At which biaxial strain in the (10-10) plane does the in-plane stress of MgHgSe2 (R3m) reach -0.674 GPa, within 0.100 GPa? I ran LDA calculations in VASP to find out. Calculations were possible at -2, -1, +1 and +2 %, and at no other settings.

At +2 % the result is 1.324 GPa.

More stretching needs more tensile stress. Given that the value is too high, -1 % is the sensible next setting, and it gives -0.667 GPa.

Good enough. The search ends here, after two runs in total.